This search covers 10 crystals with the rock-salt structure. The goal is a lattice parameter a of 6.190 Å within 0.030 Å, and we calculate candidates one at a time using r2SCAN in VASP 6.6.1.

The following table gives the known mean atomic mass of each candidate.

| candidate | mean atomic mass (u) |
|---|---|
| MgSe | 51.6 |
| MgTe | 76.0 |
| PbSe | 143.1 |
| InI | 120.9 |
| SnS | 75.4 |
| HoSb | 143.3 |
| ZrS | 61.6 |
| YS | 60.5 |
| HoP | 98.0 |
| ZnTe | 96.5 |

For crystals with the rock-salt structure, earlier calculations suggest that the mean atomic mass and the lattice parameter a tend to rise together: a higher mean atomic mass mostly means a larger lattice parameter a. That guides which candidate to try. To start, we calculate HoP and get 5.641 Å. Below the target. PbSe has a higher mean atomic mass, 143.1 u, and gives 6.179 Å. With that, the crystal we were after is found, after two runs.